Using VASP at the r2SCAN+D3(BJ) level, we looked for a crystal among 9 point defects in crystals that contain tungsten whose change in volume per atom is 1.1 %, within 0.1 %, one calculation at a time.

For each candidate, the distance to the site's neighbours from earlier calculations is as follows:

\begin{tabular}{lrrr}
\hline
candidate & crystal structure & defect & mean distance to neighbours (Å) \\
\hline
Nb2WMoS8 & Pmm2 & 12.5\% Bi & 2.6850 \\
TaWSe2S2 & P3m1 & 25\% P & 2.2947 \\
WMoTe3Se & Pm & 16.7\% Bi & 2.8827 \\
VWTe2S2 & P-6m2 & Sb-doped, cell of 24 atoms & 2.5998 \\
WTeSe & P-6m2 & Nb-doped, cell of 24 atoms & 2.7605 \\
W4Te3Se5 & P3m1 & 20\% P & 2.3927 \\
W3MoSe4S4 & Pm & P-doped, cell of 24 atoms & 2.4037 \\
TaWSe4 & P-3m1 & Cl-doped, cell of 36 atoms & 2.5321 \\
W2Te2SeS & P3m1 & As-doped, cell of 24 atoms & 2.5486 \\
\hline
\end{tabular}

Among earlier results for point defects in crystals that contain tungsten, those with a larger distance to the site's neighbours mostly have a larger change in volume per atom, which guides the choice here.

For TaWSe2S2 with 25% P, the first candidate, the change in volume per atom is -3.3 %. Since the value falls short, we chose Nb-doped WTeSe, with a larger distance to the site's neighbours of 2.7605 Å, and obtained 1.1 %. This crystal matches the target of 1.1 %, and the search stops.